Which of 11 sheets that contain sulfur has an electron affinity of 3.401 eV within 0.070 eV? Electron affinity is calculated one candidate at a time with PBE+D3(BJ) in VASP.

Known band gaps of the candidates, taken from earlier calculations, are listed below.

| candidate | form | band gap (eV) |
|---|---|---|
| ZnGa2S4 | 2 layers | 1.2 |
| TiSn4S10 | 2 layers | 0.6 |
| As2S3 | single layer | 2.2 |
| Ga3InSe2S2 | 2 layers | 1.6 |
| GeSnS4 | single layer | 1.0 |
| HfPt2S6 | 2 layers | 1.0 |
| In2S3 | parallel, S over S | 1.0 |
| SI2O6 | single layer | 2.1 |
| Pd3P2S8 | single layer | 1.8 |
| Hf2SeS3 | single layer | 0.8 |
| HfS2 | turned 180°, S over Hf | 1.1 |

Among sheets that contain sulfur, those with a larger band gap have mostly had a smaller electron affinity in earlier results, which guides the search.

For SI2O6, the first candidate, electron affinity is 5.260 eV. The value is above the target, so the next candidate has a larger band gap. This is As2S3 (2.2 eV), which gives 3.446 eV. This crystal is the one looked for, and the search ends here.